# Adjusting the share of Nb replaced by Ta to give NbP (I4_1md) a chosen mean nearest-neighbour distance

For NbP (I4_1md), the task is to find the share of Nb replaced by Ta at which the mean nearest-neighbour distance comes to 2.537 Å, give or take 0.001 Å. The runs were done with PET-MAD-S 1.6 in UPET 0.3.1. One thing to be aware of is that the setting cannot be varied freely. Runs are possible at 0, 25, 50, 75 and 100 % and at no other values.

Starting at 75 %, the value is 2.529 Å. Too low so far. To see which way the value moves, a second run was made at 100 %, with the result 2.526 Å. From the last two runs, a linear estimate gives about 8 %. Taking the nearest available setting, 0 %, the result is 2.541 Å. Drawing a straight line through the last two results puts the target at roughly 27 %. The closest setting I could use is 25 %, and it gives 2.537 Å. That is within the tolerance, so the search stops here.